The aim is to find the share of Zn replaced by Mg at which the volume per atom of Zn (hcp) reaches 16.478 Å³, within 0.400 Å³, using PBEsol calculations in GPAW. Runs are possible only at the following settings: 0, 33.3, 50, 83.3 and 100 %.

The first run, at 100 %, gives 22.392 Å³. Starting from an end setting gave a result that is too high. The search therefore proceeds in the one direction left open, to 83.3 %, where the result is 20.490 Å³. The linear estimate through the last two points is about 48 %. At 50 %, the nearest setting available, the result is 18.026 Å³. Following a linear estimate from the last two results, the target lies near 29 %, so the next run is at 33.3 %. It gives 16.284 Å³. With 16.284 Å³ at 33.3 %, the target of 16.478 Å³ is met after four runs.

In the table that follows, each run described so far is listed in the order in which it was made.

| share replaced (%) | volume per atom (Å³) |
|---|---|
| 100 | 22.392 |
| 83.3 | 20.490 |
| 50 | 18.026 |
| 33.3 | 16.284 |